This page tracks a search for the biaxial strain in the (0001) plane that brings the volume per atom of BaNaVF6 (P312) to 17.151 Å³ within 0.010 Å³, with each run done in SevenNet at the SevenNet-l3i5 level. Only the settings -1, -0.5, 0, +0.5 and +1 % are available for runs, so the search is limited to these.

The first run, at 0 %, gives 17.273 Å³. Our current value is too high. Physics points the way here: stretching a crystal usually gives it more volume. Following that, we moved to -1 % and obtained 17.148 Å³. The result is within the tolerance, which completes the search after two runs. By interpolation between the runs, exactly 17.151 Å³ corresponds to about -0.976 %.